I tried to determine the biaxial strain in the (0001) plane at which SiO2 (P6_422) reaches a volume per atom of 13.59 Å³, allowing a deviation of 0.01 Å³. All runs were done with r2SCAN in VASP. My calculations are limited to the settings -2.4, -1.6, -0.8 and 0 %.

The first calculation was at -2.4 %, and the result was 13.39 Å³. The value so far was too low. Since stretching a crystal usually gives it more volume, I moved to -0.8 %, which gave 13.58 Å³. The result is within the tolerance, which ended the search after two runs.